The aim is to find, among 10 crystals of three elements, one with a mean nearest-neighbour distance of 1.4288 Å within 0.0500 Å. Candidates are calculated one at a time with PET-MAD-S 1.6 in UPET 0.3.1. Known values of the mean atomic mass for the candidates are as follows.

| candidate | structure | mean atomic mass (u) |
|---|---|---|
| Mg4Te3Se | P-43m | 69.87 |
| NaBH4 | Cmcm | 6.31 |
| In4As3P | I-42m | 89.38 |
| K4BrCl3 | R-3m | 42.83 |
| Rb2SnI6 | Fm-3m | 116.78 |
| CdHg4Se5 | I-4m2 | 130.96 |
| VCoO4 | Cmmm | 28.98 |
| WMoO4 | Cmmm | 57.30 |
| TiAlPt2 | P4/mmm | 116.25 |
| Nb2CS | Imm2 | 57.47 |

Earlier results for crystals of three elements show that those with a higher mean atomic mass mostly have a larger mean nearest-neighbour distance. This guides the choice of candidates.

For the first candidate, TiAlPt2, the mean nearest-neighbour distance is found to be 2.6699 Å.

The result exceeds the target, so the search turns to a lower mean atomic mass. With VCoO4, whose mean atomic mass is 28.98 u, the value is 1.8670 Å.

Since the result is too high, NaBH4 is chosen next for its lower mean atomic mass of 6.31 u. The result is 1.3950 Å.

This crystal fulfils the requirement. No further candidates are examined.